At which share of K replaced by Cs does the effective electron mass of K2PO3F (Pnma) reach 0.464 mₑ, within 0.005 mₑ? Calculations with PBEsol in VASP answer this. We are restricted to the settings 0, 25, 50, 75 and 100 %, since these are the only ones for which calculations can be run.

Starting at 0 %, we find 0.524 mₑ. A value that is too high at the very edge of the range leaves only one side to search. Of the settings on that side, 50 % comes next. It gives 0.466 mₑ. That is within the tolerance, and the search stops here.